At which pressure does the Fermi velocity of NbMo (Cmmm) come to 8.603 ×10⁵ m/s, to within 0.030 ×10⁵ m/s? We answer this question with PBEsol calculations in SIESTA. Runs may be carried out at 0, 4, 8 and 16 GPa, and at no other settings.

We begin at 0 GPa, which yields 7.915 ×10⁵ m/s. The first run was placed at one end of the range of settings, and its result came out too low. Only settings on one side are left to try, so the search moves to 4 GPa, which gives 8.107 ×10⁵ m/s. A linear estimate from the last two results places the target near 14.3 GPa. We therefore run at 16 GPa, the nearest setting available, and obtain 8.586 ×10⁵ m/s. This lies within the tolerance of the target, and the search ends here after three runs.